The task is to locate the strain along [001] under uniaxial stress at which La2Sn2O7 (Fd-3m) reaches a mean nearest-neighbour distance of 2.1411 Å, with a tolerance of 0.0004 Å. Calculations were done with r2SCAN in the unnamed plane-wave code. Only the following settings can be checked: -3, -2, -1 and 0 %.

Starting at -3 % yields 2.1382 Å. Current result: too low. It is known that stretching a crystal usually moves its atoms apart. That points to -2 %, which gives 2.1410 Å. Since this is within tolerance, the search ends after two runs.